**A target volume per atom for AlGa6As7 (R3m) and the strain along [1-100] under uniaxial stress that yields it**

Which strain along [1-100] under uniaxial stress gives AlGa6As7 (R3m) a volume per atom of 22.417 Å³? A result within 0.040 Å³ counts as a hit. Runs are made with PET-OMAD-S in UPET. Settings in between cannot be run. The allowed settings are -3, -1.5, 0, +1.5 and +3 %.

A first run at 0 % gives 22.747 Å³. So far the result is too high. Since stretching a crystal usually gives it more volume, we move to -1.5 %. The result is 22.574 Å³. A linear estimate from the last two runs points to about -2.9 %. We take the nearest setting, -3 %. The result is 22.402 Å³. This result matches 22.417 Å³ within the tolerance. So the search is complete.